Among 14 crystals of space group Imm2 that contain sulfur, we seek a Young's modulus of 204.83 GPa, allowing a deviation of 7.00 GPa. Calculations with PET-MAD-S 1.6 in UPET proceed one candidate at a time. Earlier calculations give the formation energy of each candidate, as the following table lists.

```json
[
  {"candidate": "Zn3Hg2SeS4", "formation energy (eV/atom)": -0.6692},
  {"candidate": "CdHg4Se4S", "formation energy (eV/atom)": -0.3577},
  {"candidate": "Zr2SeS", "formation energy (eV/atom)": -1.7144},
  {"candidate": "Au2SnS3", "formation energy (eV/atom)": -0.1255},
  {"candidate": "V2SeS", "formation energy (eV/atom)": -0.7258},
  {"candidate": "GaInTeS2", "formation energy (eV/atom)": -0.6981},
  {"candidate": "Cd2HgSeS2", "formation energy (eV/atom)": -0.6163},
  {"candidate": "MgBe4Se4S", "formation energy (eV/atom)": -1.0589},
  {"candidate": "MgZn2SeS2", "formation energy (eV/atom)": -1.1620},
  {"candidate": "In4Cu4Se5S3", "formation energy (eV/atom)": -0.5877},
  {"candidate": "Mg4CdSe4S", "formation energy (eV/atom)": -1.3585},
  {"candidate": "Zn2BeS3", "formation energy (eV/atom)": -1.0960},
  {"candidate": "ZnHg2S3", "formation energy (eV/atom)": -0.4828},
  {"candidate": "Cd4HgTe4S", "formation energy (eV/atom)": -0.5170}
]
```

The choice of the next candidate follows a trend seen in earlier results for crystals of space group Imm2 that contain sulfur: a higher formation energy mostly comes with a lower Young's modulus.

For MgZn2SeS2, our first candidate, the calculation yields 71.74 GPa. Since the result falls short of the target, the next candidate has a lower formation energy. We take Zr2SeS (-1.7144 eV/atom) and find 198.56 GPa. With this crystal the search reaches its goal. It takes two runs in all.